Out of 10 crystals that contain sodium, we look for a crystal whose band gap comes to 1.76 eV, allowing 0.20 eV. Its band gap is computed candidate by candidate with PBEsol in Quantum ESPRESSO. Before these calculations, the crystal structures had been relaxed with a different method, namely PBE. The mean atomic mass is already known for every candidate, and the table below lists it.

| candidate | mean atomic mass (u) |
|---|---|
| Na5LiF6 (C2/m) | 19.66 |
| Na2IrO3 (C2/m) | 47.70 |
| NaLiCO3 (C2/m) | 14.99 |
| NaInTe2 (I4/mcm) | 98.25 |
| Na4ZrCO6 (C2) | 24.27 |
| Na4PdPtF12 (R-3m) | 34.52 |
| NaTiTlF6 (F-43m) | 43.25 |
| K3NaTa2Nb2O12 (P-4m2) | 44.00 |
| NaPb2Se6I (Fm-3m) | 103.81 |
| NaLi2F3 (I4/mmm) | 15.64 |

Earlier results for crystals that contain sodium show that those with a higher mean atomic mass mostly have a smaller band gap. This trend guides the choice of which candidate to try next. The first candidate is Na5LiF6, and its band gap comes out as 6.16 eV. Because the last value is too high, the next candidate should have a higher mean atomic mass. NaInTe2, at 98.25 u, is chosen and yields 0.56 eV. Being below the target, the result points toward a lower mean atomic mass, so we calculate K3NaTa2Nb2O12 (44.00 u) and find 1.77 eV. This crystal is therefore the one the search was looking for.